In5As3P2 (Imm2): biaxial strain in the (010) plane required for a given density

The biaxial strain in the (010) plane at which the density of In5As3P2 (Imm2) equals 5.161 g/cm³, to within 0.008 g/cm³, is found by calculations in tblite 0.8.0 with GFN1-xTB. The calculations are restricted to the settings -1, 0, +1 and +2 %.

At 0 %, the first run yields 5.215 g/cm³.

With the value too high, the next setting is chosen on the side indicated by physics: stretching a crystal usually lowers its density. This gives +2 %, with the result 5.109 g/cm³.

From the last two runs, a straight line puts the target near +1.0 %. Taking the closest setting, +1 %, gives 5.163 g/cm³.

The deviation from the target 5.161 g/cm³ is within the tolerance. The search ends here.